Finding a target electronic permittivity among crystals of space group R3

Among 8 crystals of space group R3, which one has an electronic permittivity of 3.53 to within 0.10? We calculate the electronic permittivity with r2SCAN+D3(BJ) in the unnamed code, taking one candidate at a time.

For each candidate, the band gap is already known from earlier calculations, and we list it below.

| candidate | band gap (eV) |
|---|---|
| YAl3O6 | 5.9 |
| Sc2GaInO6 | 4.0 |
| TiZn2SnO6 | 3.2 |
| Sc3Ga2InN6 | 2.3 |
| AlGa4InP6 | 1.7 |
| Mg2TiSnO6 | 3.8 |
| CaMgSn2O6 | 3.5 |
| Sc3GaIn2N6 | 2.0 |

We know from earlier results that, within crystals of space group R3, a larger band gap usually comes with a lower electronic permittivity, and we let this guide the choice. We begin with TiZn2SnO6, whose electronic permittivity comes out at 4.83. Since the value is too high, we choose Sc2GaInO6, which has a larger band gap of 4.0 eV. The calculation yields 4.31. We are above the target, so a crystal with a larger band gap comes next. For YAl3O6, with 5.9 eV, the value is 3.48. This is close enough to the target of 3.53, so this is the crystal we set out to find.